At which biaxial strain in the (001) plane does the in-plane stress of Ni3PtSi3Ge (Pm) reach −5.9 GPa, within 0.5 GPa? Calculations with MACE-MPA-0 in MACE answer this. For this question the available settings are -2.4, -1.2, +1.2 and +2.4 %, and the answer must be drawn from among them.

At +1.2 %, the starting point, the result is 2.5 GPa. The value so far is too high. Since more stretching needs more tensile stress, the next setting lies on the side that corrects this, and it is −1.2 %. It gives −2.8 GPa. Drawing a straight line through the last two results, we expect the target at about −2.6 %. The closest setting we can use is −2.4 %. It gives −5.8 GPa. The target of −5.9 GPa is thus met within the tolerance, and the search ends.